The task is to find the strain along [1-100] under uniaxial stress that brings the transverse strain of TlSbPF (R3m) to 0.69 % within 0.08 %. I use rev-vdW-DF2 in Quantum ESPRESSO for each run. I can only carry out calculations at -1.5, -0.75, +0.75 and +1.5 % and at no other setting.

My first calculation is at +0.75 %, and the result is -0.43 %. -1.5 % is the next setting I try, because the value is too low and a crystal that is stretched in one direction usually shrinks across it. It yields 0.74 %. This satisfies the tolerance, so no further run is needed. For exactly 0.69 %, interpolation between my runs gives about -1.404 %.